The aim is to find the biaxial strain in the (100) plane at which ZrSi2GeO8 (P2/m) has a minimum direct gap of 4.141 eV, to within 0.007 eV. The runs use PBE0@PBE in GPAW. The geometries were taken from an earlier relaxation with PBE. The settings available for the runs are -2, -1, 0, +1 and +2 %, and no others.

We start at 0 % and get 4.174 eV. That is too high. One run does not show which way to go, so a second run follows at +1 %. It gives 4.212 eV. Following a straight line through the two latest results, the target should lie near −0.9 %. The run at −1 %, the nearest setting, gives 4.137 eV. This is within the tolerance, so the search ends here.

Here is every run from the steps above, listed in the order we made them.

```
strain (%)  minimum direct gap (eV)
0                             4.174
1                             4.212
−1                            4.137
```